### Search over share of Ga replaced by Al for a target band gap in GaAs (zinc blende)

Task: find the share of Ga replaced by Al at which the band gap of GaAs (zinc blende) reaches 1.344 eV, within 0.040 eV. Calculations use r2SCAN in GPAW 26.7.0. Prior to these calculations, all structures had been relaxed with PBEsol. The available settings are limited to 0, 25, 50, 75 and 100 %, and no runs are possible in between.

The initial calculation is made at 100 % and returns 1.819 eV. With 50 %, the next run gives 1.493 eV. This follows from the first run, which used the outermost setting and returned a value that was too high, so only one side of the range was left to search.

The last two runs, joined by a straight line, point to roughly 27 %. Run at 25 %: 1.350 eV. The search ends here, since the result is close enough to the target. Total: three runs.